Target: a phonon-limited resistivity at 300 K of 5.3 μΩ cm ± 0.1 μΩ cm for ScAl3 (Cu3Au type). Setting varied: pressure. Method: r2SCAN, run in the unnamed code. Only the settings 0, 2.5, 5 and 10 GPa are available for runs.

Starting at 10 GPa, the result is 4.5 μΩ cm. Since the first run sat at one end of the range and came out too low, only the settings on the opposite side are left. 5 GPa is next and gives 5.2 μΩ cm. At 5 GPa the value is 5.2 μΩ cm, which meets the target of 5.3 μΩ cm. The search took two runs.